Finding a crystal with a given band gap among crystals of space group R3

We look for a crystal with a band gap of 4.505 eV, within 0.200 eV, among 9 crystals of space group R3. Each candidate is calculated separately with PBE, using GPAW 26.7.0.

The table below gives the mean nearest-neighbour distance of each candidate, taken from earlier calculations.

| candidate | mean nearest-neighbour distance (Å) |
|---|---|
| ScAlGa2Se6 | 2.57 |
| Hf3W3BiSb | 2.74 |
| Nb3AlPtMo3 | 2.60 |
| Mn2FeSnO6 | 2.00 |
| Si5GeSnC5 | 1.96 |
| AlB5N6 | 1.60 |
| MgZnSiSnO6 | 1.90 |
| MgGeSn2O6 | 2.09 |
| Ba3Mg2ZnB3O9F3 | 1.76 |

Previous work on crystals of space group R3 indicates that a larger mean nearest-neighbour distance usually accompanies a smaller band gap. This relation helps decide which candidate to try next. The search starts with Si5GeSnC5. Its calculated band gap is 1.588 eV. To raise the value toward the target, we move to a smaller mean nearest-neighbour distance with AlB5N6, whose mean nearest-neighbour distance is 1.60 Å. Its result is 5.228 eV. A straight line through the last two results puts the target at a mean nearest-neighbour distance of about 1.67 Å. Of the candidates left, Ba3Mg2ZnB3O9F3 (1.76 Å) comes nearest, and it gave 3.996 eV. After three runs, the search ends without a match. The results so far, taken together with the rule that guided the search, indicate that the wanted crystal should have a mean nearest-neighbour distance between 1.60 Å and 1.76 Å. None of the untried candidates falls in that range, however. The closest result was that of Ba3Mg2ZnB3O9F3, at 3.996 eV.